At what share of Si replaced by Sn does TiSi3O8 (P3m1) have a lattice parameter c of 9.82 Å, within 0.06 Å? This is determined by calculation, using MACE-MPA-0 in MACE. Calculations can only be run at the following settings: 0, 33.3, 66.7 and 100 %.

At 0 % the result is 8.98 Å. The first result, taken at the end of the range, falls short of the target. That leaves settings on one side only, and 33.3 % is tried next, giving 9.25 Å. The step helped but did not go far enough. The next run, at 66.7 %, gives 9.85 Å. That is close enough to the target, and the search stops at this point.